### Tuning the pressure to reach a chosen lattice parameter a for TaSbS4 (Cm)

The exercise asked at which pressure the lattice parameter a of TaSbS4 (Cm) reached 11.0935 Å, within 0.0200 Å. Calculations with LDA in SIESTA 5.4.2 were used to answer it. Calculations were limited to the settings 0, 1.5, 3 and 4.5 GPa.

We began at 0 GPa and obtained 11.5855 Å. At this stage the value was too high. It is known that pressure usually shortens the lattice parameters. The search therefore continued with 3 GPa, and the result was 11.2099 Å. A straight line through the last two runs reached the target at about 3.9 GPa. The nearest available setting was 4.5 GPa, which gave 11.0944 Å. This was within the tolerance of the target, and the search ended after three runs.

The runs, in the order in which they were made, were as follows.

| pressure (GPa) | a (Å) |
|---|---|
| 0 | 11.5855 |
| 3 | 11.2099 |
| 4.5 | 11.0944 |